Screening of crystals of space group P3m1 for a set Debye temperature

Which of 11 crystals of space group P3m1 has a Debye temperature of 637.8 K, within 20.0 K? The Debye temperature is calculated with PBEsol in VASP 6.6.1, one candidate at a time.

For every candidate, the mean atomic mass is known in advance:

\begin{tabular}{lr}
\hline
candidate & mean atomic mass (u) \\
\hline
AlNiCu & 49.74 \\
MgZnCd2O4 & 47.31 \\
Ge2SnTe3 & 107.80 \\
Ga4SbAs3 & 78.18 \\
MgZnCd4S6 & 60.97 \\
AlB2N3 & 15.10 \\
Mg3Zn2CdTe6 & 90.14 \\
Al6SbAs3P2 & 47.53 \\
Al2GaIn3P6 & 54.50 \\
Ga2CS & 45.88 \\
Al3Ga3Sb5As & 81.15 \\
\hline
\end{tabular}

Among crystals of space group P3m1, a higher mean atomic mass has mostly gone with a lower Debye temperature in earlier results. The search uses this as a guide.

The first candidate is Al2GaIn3P6, with a Debye temperature of 364.1 K. Since the result is too low, AlB2N3 is chosen for its lower mean atomic mass (15.10 u). It gives 1266.9 K. The last two results, joined by a straight line, suggest a mean atomic mass near 42.56 u. Next is Ga2CS (45.88 u), the closest remaining, with 449.9 K. Across three runs, the search did not find the wanted crystal. Going by the results and the guiding rule, its mean atomic mass ought to be between 15.10 u and 45.88 u. None of the untried candidates is in that range. The closest result came from Ga2CS, at 449.9 K.